**Finding the biaxial strain in the (010) plane at which TiTaNb2O8 (Pm) reaches a wanted in-plane stress**

We look for the biaxial strain in the (010) plane at which TiTaNb2O8 (Pm) has an in-plane stress of -5.82 GPa (to within 0.60 GPa), using PBEsol in VASP 6.6.1. Runs can be performed at -1.6, -0.8, +0.8 and +1.6 %, but not at any intermediate setting.

The first calculation, at +0.8 %, yields 2.85 GPa. Given that more stretching needs more tensile stress, we step from a result that is too high to -1.6 %. There we find -5.68 GPa. That result meets the target of -5.82 GPa within the tolerance, and we stop after two runs.